The aim is the pressure that brings the minimum direct gap of LiGaTe2 (I-42d) to 1.724 eV, within 0.010 eV. Calculations with optB88-vdW in CP2K answer this. Before the calculations, each structure was relaxed with PBEsol. The accessible settings are limited to 0, 0.5, 1 and 2 GPa.

A first run at 0 GPa gives 1.677 eV. The first run used an extreme setting and gave a value below the target, so only settings on one side remain. The next is 1 GPa, which gives 1.782 eV. From a straight line through the last two results, the target lies at about 0.45 GPa. We run at 0.5 GPa, the nearest setting available, and obtain 1.730 eV. This is within tolerance of the target, and the search ends.